Which of the crystals of space group Pm has the wanted minimum direct gap?

Among 13 crystals of space group Pm, the one with a minimum direct gap of 1.550 eV is to be found, to within 0.100 eV. The candidates are calculated one at a time in VASP with SCAN. A different method, PBE, had been used to relax the crystal structures before these calculations were made.

For all candidates, the mean atomic mass is known in advance. It is given in the table below.

```
candidate   mean atomic mass (u)
Al2In4AsP5                    62
LaLu2BiO6                     79
KLiTe2H2                      51
Ta3NbO10                      57
Sc3AlN4                       27
LaYAl2O6                      38
BeCd2HgSe4                    94
AlGa3In4N8                    50
Si2GeN4                       26
ZrHfTi2S8                     52
ZrHfTi2Se8                    83
TaVO5                         45
Si5GeN8                       23
```

Earlier results for crystals of space group Pm show that those with a higher mean atomic mass mostly have a smaller minimum direct gap. This is used to guide the choice of the next candidate.

The first candidate is Al2In4AsP5, for which a minimum direct gap of 1.166 eV is obtained. The value is too low. The next candidate is therefore ZrHfTi2S8, whose mean atomic mass of 52 u is lower, and 0.913 eV is found for it. With ZrHfTi2S8, the search has moved away from the target, contrary to the rule of thumb. Mean atomic mass is thus only a rough guide, and further candidates are tried. A lower mean atomic mass should bring the value up, so TaVO5 is chosen, with 45 u. Its result is 1.572 eV. The target, 1.550 eV, is met within the tolerance, so the search ends with this crystal after three runs.